A numerical search through crystals that contain nitrogen for a wanted density of states near the Fermi level

Which of 9 crystals that contain nitrogen has a density of states near the Fermi level of 0.36 states/eV per atom, within 0.01 states/eV per atom? I calculate the density of states near the Fermi level candidate by candidate with GAM in VASP.

Before starting, I collect the known mean nearest-neighbour distance of each candidate from earlier calculations in a table.

| candidate | mean nearest-neighbour distance (Å) |
|---|---|
| Nb2MoCN2 (I4/mmm) | 2.1068 |
| VMoN (Imma) | 2.0241 |
| TiNb2CN2 (I4/mmm) | 2.1069 |
| Nb2VCN2 (I4/mmm) | 2.0766 |
| ZrNb2CN2 (I4/mmm) | 2.1857 |
| Zr2CN (Pnnm) | 2.3104 |
| WMoN (Imma) | 2.1062 |
| TiMoN (Imma) | 2.0364 |
| Hf2CN (Pnnm) | 2.2743 |

Earlier results for crystals that contain nitrogen show that those with a larger mean nearest-neighbour distance mostly have a lower density of states near the Fermi level. I use this to guide the choice of the next candidate.

Run 1: Nb2VCN2, with a density of states near the Fermi level of 0.54 states/eV per atom. With the result above the target, I go to a larger mean nearest-neighbour distance and calculate Hf2CN (2.2743 Å). It gives 0.37 states/eV per atom. That matches the target of 0.36 states/eV per atom within the tolerance, and I stop after two runs.